Among 14 crystals of two elements, the aim is a transverse speed of sound of 3.342 km/s within 0.080 km/s. Candidates are calculated one after another with PET-OMat-S in UPET 0.3.1.

The following table lists the known mean atomic mass of every candidate.

\begin{tabular}{lr}
\hline
candidate & mean atomic mass (u) \\
\hline
Sr3As2 (R-3c) & 82.5 \\
Ta3Ge5 (Pmmm) & 113.2 \\
MoP (NiAs type) & 63.5 \\
Pt3Pb (Cu3Au type) & 198.1 \\
Cu7Au (Fm-3m) & 80.2 \\
ZrHf3 (P-6m2) & 156.7 \\
ZrAg (R-3m) & 99.5 \\
HgPd (P4/mmm) & 153.5 \\
NiSi (Pnma) & 43.4 \\
CoW7 (Im-3m) & 168.2 \\
Fe5Ni (C2/m) & 56.3 \\
Cr5Ni (Cmmm) & 53.1 \\
Si9Pb (R3m) & 46.0 \\
Cu4Pt (R-3m) & 89.9 \\
\hline
\end{tabular}

Earlier results for crystals of two elements show that those with a higher mean atomic mass mostly have a lower transverse speed of sound. This guides the choice of candidates.

For CoW7, the first candidate, the result is 2.611 km/s.

The next candidate, Ta3Ge5, has a lower mean atomic mass (113.2 u), as the last result was too low. It gives 2.388 km/s.

With Ta3Ge5, the result moved away from the target, so factors other than the mean atomic mass play a part. The search goes on. For Fe5Ni, chosen for its lower mean atomic mass of 56.3 u after a result that was too low, the calculation gives 2.861 km/s.

Too low. Moving to a lower mean atomic mass, the next choice is Si9Pb (46.0 u), which yields 3.596 km/s.

From a linear estimate through the last two results, the target lies near a mean atomic mass of 49.6 u. The closest remaining candidate is Cr5Ni, at 53.1 u, which gives 3.307 km/s.

With this crystal found, the search is complete after five runs.